The question here is at which biaxial strain in the (0001) plane the minimum direct gap of Sc3GaO6 (R3) reaches 6.28 eV, within 0.01 eV. I answer it with calculations using HSE06 in VASP 6.6.1. The structures used here come from earlier relaxations with r2SCAN. For reference, the settings that can be run are -0.5, 0, +0.5 and +1 %. Values in between cannot be computed directly.

I start at −0.5 %, which gives 6.31 eV. The starting point was the extreme setting, and the value it produced was too high. Because no setting lies further out, the remaining candidates are all on one side. Running +0.5 % gives 6.24 eV.

The straight line through the two latest points crosses the target at roughly −0.07 %. At 0 %, the nearest setting, the value is 6.28 eV. The result is within the tolerance, so no further runs are needed. The search took three runs in total.